LDA calculations in Quantum ESPRESSO are run one candidate at a time to find which of 12 crystals of space group Fd-3m has a minimum direct gap of 0.7 eV, within 0.1 eV. Each candidate's mean nearest-neighbour distance, known from earlier calculations, is given in the following table.

```
candidate  mean nearest-neighbour distance (Å)
TaAgO3                                    2.09
CO2                                       1.36
In2Ge2O7                                  1.93
TiO2                                      1.79
K3NaS2                                    3.03
NaLi3S2                                   2.39
Sn3N4                                     2.11
NaTaO3                                    2.09
SiO2                                      1.60
SnO2                                      1.90
AgSbO3                                    2.08
NaAu3S2                                   2.47
```

Among crystals of space group Fd-3m, a larger mean nearest-neighbour distance has mostly gone with a smaller minimum direct gap in earlier results. The search uses this as a guide. The search begins with In2Ge2O7, which gives 1.7 eV. Since the result is too high, Sn3N4 is chosen for its larger mean nearest-neighbour distance (2.11 Å). It gives 0.7 eV. This is within the tolerance of the target, so this crystal is the one sought.